The goal is a maximum zone-centre phonon frequency without LO shift of 292.0 cm⁻¹ for Cs2O (R-3m), within 0.9 cm⁻¹. The setting varied is the biaxial strain in the (0001) plane. Calculations use r2SCAN in VASP 6.6.1. Only the settings -2.25, -1.5, -0.75 and 0 % are available for runs.

Run one uses -2.25 %. It yields 298.7 cm⁻¹.

The first run used the setting at one end of the range, and its value is too high. Only settings on one side of it remain. The next run uses -0.75 %. It gives 286.0 cm⁻¹.

The last two results define a straight line. This line meets the target at about -1.46 %. The next run uses the nearest setting, -1.5 %, and gives 291.7 cm⁻¹.

The result is close enough to the target. The search finishes after three runs.